We search 16 crystals that contain bismuth for a longitudinal speed of sound of 3.020 km/s, within 0.100 km/s. Each candidate is calculated in turn with PET-MAD-S 1.6 in UPET 0.3.1.

The mean nearest-neighbour distance of each candidate is known from earlier calculations. The values are listed below.

| candidate | mean nearest-neighbour distance (Å) |
|---|---|
| AlGaIn2Bi2As2 (Pmm2) | 2.6156 |
| In3Au7Sn2Bi3 (P3m1) | 2.8548 |
| Nb6BiSb (Pm-3) | 2.7082 |
| Ba2Ag2BiSb (P-6m2) | 3.1110 |
| GaInBiP (P3m1) | 2.6012 |
| Cs4LiAgBi2 (Amm2) | 3.3552 |
| CaCdBiF (P4/nmm) | 2.6982 |
| InCu2Pd2SnBi2 (P3m1) | 2.6739 |
| Sr2Ag2BiAs (P-6m2) | 2.9539 |
| Ca3Ag3BiP2 (P-6) | 2.8287 |
| Sn2Bi2Te5 (Cm) | 3.0210 |
| Cd2Bi2O7 (C2/m) | 2.0527 |
| BaAgBi (P6_3/mmc) | 3.1496 |
| Na2VBiO6 (R3) | 1.9936 |
| Pd4Bi4Te3Se (R3) | 2.7516 |
| InBiN2 (P4/mmm) | 2.4485 |

Among crystals that contain bismuth, earlier results link a larger mean nearest-neighbour distance to a lower longitudinal speed of sound in most cases. This guides the search.

AlGaIn2Bi2As2 is calculated first. It gives 3.577 km/s.

Since the result is too high, Ca3Ag3BiP2 comes next. Its mean nearest-neighbour distance of 2.8287 Å is larger. The calculation gives 4.183 km/s.

The calculation for Ca3Ag3BiP2 moved away from the target. So the rule based on the mean nearest-neighbour distance does not always hold. The search proceeds. Since the result is too high, BaAgBi comes next. Its mean nearest-neighbour distance of 3.1496 Å is larger. The calculation gives 3.049 km/s.

This crystal meets the target of 3.020 km/s. No more candidates need testing.